CoNi7Si4 (P-3m1): mean nearest-neighbour distance as a function of pressure

A search was made for the pressure that brought the mean nearest-neighbour distance of CoNi7Si4 (P-3m1) to 2.298 Å, within 0.003 Å, using calculations with MACE-MPA-0 in MACE. No settings other than 0, 5, 10, 15 and 20 GPa could be used for the runs.

The first run, at 0 GPa, gave 2.331 Å.
The current value was too high, and because pressure usually brings the atoms closer together, the search turned to the side this implied. At 5 GPa the result was 2.314 Å.
A straight line through the last two results reached the target at about 9.7 GPa. The nearest available setting was 10 GPa, which gave 2.298 Å.
As this was within the tolerance, the search stopped at that point.